# Finding the biaxial strain in the (110) plane that gives TaNb2AlW4 (P4/mmm) a chosen density

For TaNb2AlW4 (P4/mmm), the density should reach 13.90 g/cm³, within 0.03 g/cm³. The biaxial strain in the (110) plane needed is found with r2SCAN in VASP. Calculations are available only at 0, +1.2, +2.4 and +3.6 %.

The first run, at 0 %, gives 14.12 g/cm³.
The value so far is too high. Since stretching a crystal usually lowers its density, the next setting is +1.2 %, which gives 13.96 g/cm³.
The last step went the right way but not far enough, so the next run is at +2.4 %. It gives 13.82 g/cm³.
The search ends without a match. Settings +1.2 % and +2.4 % are neighbours whose results enclose 13.90 g/cm³, yet both miss the tolerance. The best available is +1.2 % (13.96 g/cm³), and interpolating between the two gives about +1.7 %.